Using PET-OMat-S in UPET, we search for the pressure at which the volume per atom of AlIn3Cu4O8 (P2/m) equals 12.952 Å³ to within 0.030 Å³. The only settings at which we can run the calculation are 0, 2, 4 and 6 GPa.

We begin at 6 GPa, where the calculation yields 12.597 Å³. To correct a value that is too low, we use the fact that pressure lowers the volume per atom. It points to 4 GPa as the next setting, for which we find 12.776 Å³. The straight line through the two most recent runs crosses the target at about 2.0 GPa. Taking the closest available setting, 2 GPa, we find 12.967 Å³. The result therefore lies close enough to the target of 12.952 Å³, and we stop after three runs.